It is asked at which pressure the mean nearest-neighbour distance of Sc2PCl (Fmmm) reaches 2.5851 Å, within 0.0030 Å. The question is answered by calculations with PBEsol in GPAW 26.7.0. The settings open to calculation are restricted to 0, 3, 6 and 9 GPa.

A first calculation is made at 6 GPa, giving 2.5369 Å. The value obtained so far is too low. Since pressure usually brings the atoms closer together, the next run is made at 0 GPa, which gives 2.5833 Å. Since this falls within the tolerance, the search is complete, two runs having been made.